Search among crystals of space group Pmc2_1 for a target mean nearest-neighbour distance

Among 9 crystals of space group Pmc2_1, a crystal with a mean nearest-neighbour distance of 2.380 Å, within 0.020 Å, is sought. Calculations with LDA in SIESTA are carried out for one candidate after another. Known values of the mean atomic mass for the candidates are given in the following table.

```
candidate	mean atomic mass (u)
PdPtSiGe	100.55
NiPtGe2	99.76
InAlN2	42.45
TiIrSi2	74.06
Sn2SeS3	68.76
Ga3AlN4	36.52
LiHS	13.34
NiPtSi2	77.49
GaInSbN	80.08
```

Earlier results for crystals of space group Pmc2_1 show that those with a higher mean atomic mass mostly have a larger mean nearest-neighbour distance. This was used to guide the choice of candidates.

The search begins with LiHS, which gives 1.738 Å. Since the value is too low, a candidate with a higher mean atomic mass is chosen. NiPtSi2 (77.49 u) gives 2.302 Å. A straight line through the last two results puts the target at a mean atomic mass of about 86.36 u. Of the remaining candidates, GaInSbN comes closest (80.08 u), and it gives 2.190 Å. The result for GaInSbN does not follow the rule of thumb and lies further from the target. Other factors besides the mean atomic mass evidently play a part. The search continues. With the result too low, NiPtGe2 is taken next, as its mean atomic mass of 99.76 u is higher. It gives 2.387 Å. The target of 2.380 Å is matched within the tolerance by this crystal, and the search was closed after four runs.